# Finding the strain along [110] under uniaxial stress at which HfSiO4 (F-43m) reaches a set volume per atom

Target: a volume per atom of 22.82 Å³, within 0.01 Å³, for HfSiO4 (F-43m). Setting varied: strain along [110] under uniaxial stress. Method: r2SCAN in the unnamed plane-wave code. No setting other than -2.4, -1.2, 0, +1.2 and +2.4 % can be run.

Starting at 0 %, the value is 22.95 Å³. The current value is too high, and stretching a crystal usually gives it more volume. This points to -1.2 % as the next setting. It gives 22.89 Å³. A straight line through the two latest results meets the target near -2.6 %, so the next run uses -2.4 % and gives 22.82 Å³. That result meets the target of 22.82 Å³ within the tolerance. The search stops after three runs.